### Target volume per atom within crystals of space group Cm

Which of 14 crystals of space group Cm has a volume per atom of 13.21 Å³, within 0.80 Å³? The volume per atom is calculated with LDA in CP2K, one candidate at a time.

Known mean atomic masses of the candidates:

| candidate | mean atomic mass (u) |
|---|---|
| Cd4Te3S | 108.06 |
| Al2Ga2AsN3 | 38.79 |
| Ge4SnTe5 | 104.72 |
| GePbS3 | 75.20 |
| AlGa2In2AsP4 | 59.49 |
| Al2GaInO6 | 33.45 |
| Al3Ga2As2N3 | 41.23 |
| Ga2SiGeO7 | 32.01 |
| BiSb3Te6 | 133.99 |
| Hg4SeS3 | 122.19 |
| B2PN | 16.65 |
| Bi2Sb2Te5S | 133.15 |
| Al4InSb5 | 83.15 |
| Si2Ge9Sn | 69.05 |

Among crystals of space group Cm, a higher mean atomic mass has mostly gone with a larger volume per atom in earlier results, and the choice follows this.

For Al2GaInO6, the first candidate, the result is 10.58 Å³.

The result falls short, so the search moves to a higher mean atomic mass: Al3Ga2As2N3 (41.23 u) yields 14.22 Å³.

A linear estimate gives a mean atomic mass of about 39.07 u. The closest remaining candidate is Al2Ga2AsN3, at 38.79 u, with 13.14 Å³.

The match to 13.21 Å³ identifies this crystal as the one sought. Three runs were made in all.